For InBP2 (R3m), the density should reach 4.133 g/cm³, within 0.010 g/cm³. The task is to find the biaxial strain in the (10-10) plane at which this happens. Each run is a PET-OMat-S calculation in UPET. Runs are possible only at the following settings: -3, -1.5, 0, +1.5 and +3 %.

The search begins at 0 %. Here the result is 4.271 g/cm³.

So far the result is too high. Since stretching a crystal usually lowers its density, the next setting should be +3 %. The run with +3 % gives 4.126 g/cm³.

The result matches 4.133 g/cm³ within the tolerance. So the search stops after two runs.